The question here is which biaxial strain in the (111) plane brings the minimum direct gap of AlN (rock salt) to 4.811 eV within 0.070 eV, and we address it with PBE in CP2K 2026.2. Only the settings -2, -1, 0, +1 and +2 % were available for the calculations, and any answer must be drawn from them.

We begin at 0 %, which yields 5.399 eV.

This is too high, and a single run does not show which way to go, so a second run is made at −2 %. It gives 5.800 eV.

A linear estimate from the last two runs points to about +2.9 %, so we run at +2 %, the closest available setting, and obtain 4.672 eV.

Because the target lies between the results for 0 % and +2 %, we place the next run at +1 %, which gives 5.033 eV.

Between +1 % and +2 %, two neighbouring settings, the result crosses 4.811 eV, but neither value is close enough to count. The best available is +2 %, which gives 4.672 eV. Interpolating linearly between the two suggests that the target would be met at about +1.6 %.